The aim is to find the share of Sn replaced by Si that brings the lattice parameter c of SnO2 (Pbcn) to 5.2605 Å within 0.0400 Å. We calculate this with PBEsol in VASP 6.6.1. We compute this quantity only at 0, 25, 50, 75 and 100 %.

The first run, at 25 %, gives 5.0650 Å. This is too low, and a single run does not show which way to go, so we add a second run at 50 %, which gives 4.8719 Å.

Going to the other side, to 0 %, gives 5.2542 Å, as the previous step moved the wrong way. This run satisfies the tolerance and completes the search.